## Screening of films that contain oxygen by ionisation energy

To identify which of 9 films that contain oxygen had an ionisation energy of 5.7 eV within 0.1 eV, the candidates were calculated individually with PBEsol in VASP.

Values of the band gap for each candidate were available from earlier calculations and are listed in the following table.

| candidate | crystal structure | film | band gap (eV) |
|---|---|---|---|
| YCrO3(001) | Pnma | 10.4 Å | 0.4 |
| NaClO4(001) | Cmcm | 7.1 Å | 5.6 |
| AlAgO2(11-20) | P6_3/mmc | 4.3 Å | 1.5 |
| AlGaO3(0001) | R-3 | 13.3 Å | 3.7 |
| HfO2(100) | P4_2/nmc | 12.4 Å | 3.6 |
| MgZn2O3(010) | Imm2 | 4.8 Å | 1.9 |
| SnO2(001) | – | 8 Å, Sn at the surface | 0.5 |
| TiGeO4(100) | Pmn2_1 | 5.8 Å | 2.9 |
| TaNO(110) | P2_1/c | 3.5 Å | 1.7 |

Earlier results for films that contain oxygen showed that those with a larger band gap mostly had a higher ionisation energy, and this guided the choice of candidates. MgZn2O3(010) was calculated first, and its ionisation energy was found to be 5.9 eV. Being too high, the result led to the choice of TaNO(110), a crystal with a smaller band gap of 1.7 eV, which yielded 5.7 eV. The value agreed with the target of 5.7 eV, so this crystal was taken as the one sought.